The question addressed here is what share of Ca replaced by Sr gives Ca2ZnN2 (I4/mmm) a longitudinal speed of sound of 6.423 km/s, allowing a deviation of 0.070 km/s. It is answered by calculations with PBEsol in VASP 6.6.1. Calculations are available only at 0, 25, 50, 75 and 100 %.

At 50 %, the initial calculation yields 5.571 km/s. A second run at 75 % is needed to find the direction, since the value so far is too low. It returns 5.284 km/s. The last step went in the wrong direction, so the next run is made on the other side, at 25 %, giving 5.954 km/s. Continuing beyond the last setting to 0 % gives 6.423 km/s, as the previous step had not gone far enough. This value meets the target within the tolerance, and the search is therefore complete.

The runs described above are listed below in the order in which they were carried out.

| share replaced (%) | longitudinal speed of sound (km/s) |
|---|---|
| 50 | 5.571 |
| 75 | 5.284 |
| 25 | 5.954 |
| 0 | 6.423 |